The question is this. Which of 10 crystals of space group Pm-3m has an electronic permittivity of 2.84, within 0.02? The electronic permittivity is calculated for one candidate at a time, with PBE in Quantum ESPRESSO 7.5. Earlier calculations give the band gap for every candidate. The following table lists them.

| candidate | band gap (eV) |
|---|---|
| Rb3NaH4 | 1.5 |
| Mg4Se3S | 1.9 |
| Ba3CdF8 | 4.5 |
| Na4Br3F | 4.2 |
| Mg3CdF8 | 4.6 |
| Ca3CdF8 | 4.9 |
| Zn3CdF8 | 3.0 |
| Cs3KCl4 | 4.7 |
| Sr3CdF8 | 4.7 |
| Na4Br3Cl | 4.2 |

Earlier results suggest a rule that holds for crystals of space group Pm-3m. Where the band gap is larger, the electronic permittivity is mostly lower. We follow this rule in choosing candidates. The starting candidate is Na4Br3Cl. The value obtained is 2.74. The result lies below the target. We therefore turn to a crystal with a smaller band gap: Zn3CdF8, at 3.0 eV. Its value is 2.84. The search is complete after two runs. This is the crystal sought.